The question here is which of 9 crystals that contain lead has a band gap of 3.022 eV, within 0.050 eV. The band gap is calculated for one candidate at a time with DD-r2SCANH in VASP. Relaxed structures were taken from a prior step with HSE06.

The following table gives the known mean atomic mass of every candidate.

```
candidate                   mean atomic mass (u)
Cs3RbPb4Br12 (Im-3m)                         114
ScTaPb2O6 (Fm-3m)                             74
CsRb3Pb4Br12 (Im-3m)                         109
CsRbPb2Br6 (P4/mmm)                          111
RbPbBr3 (cubic perovskite)                   106
SiPb6O8 (F-43m)                               93
PbTe (rock salt)                             167
CaSn2PbO6 (P4/mmm)                            58
CsPbBr3 (cubic perovskite)                   116
```

Within crystals that contain lead, earlier results show that the band gap is mostly smaller where the mean atomic mass is higher. This tendency guides the selection. Starting with PbTe, the calculation gives 1.219 eV. Too low a result points to a lower mean atomic mass, and RbPbBr3, at 106 u, is calculated next, yielding 3.172 eV. According to a linear estimate from the last two results, the target lies at a mean atomic mass of about 111 u. Among those left, CsRbPb2Br6 is nearest (111 u) and gives 3.075 eV. Next comes Cs3RbPb4Br12, chosen for its higher mean atomic mass of 114 u because the last result was too high, and it yields 3.034 eV. Here the tolerance is met, and this crystal is the one that was looked for.